Finding the pressure at which the lattice parameter a of Si (Pm-3m) is 2.5084 Å, within 0.0030 Å, took several r2SCAN calculations in GPAW 26.7.0, which I describe below. I should add that I can only run the calculations at 0, 2.5, 5 and 10 GPa and at nothing in between.

To begin with I tried 0 GPa, which gave 2.5262 Å. Since the value was too high and pressure usually shortens the lattice parameters, the sensible next step was 2.5 GPa. It gave 2.5074 Å. Since this lies within the tolerance, the search was complete after two runs.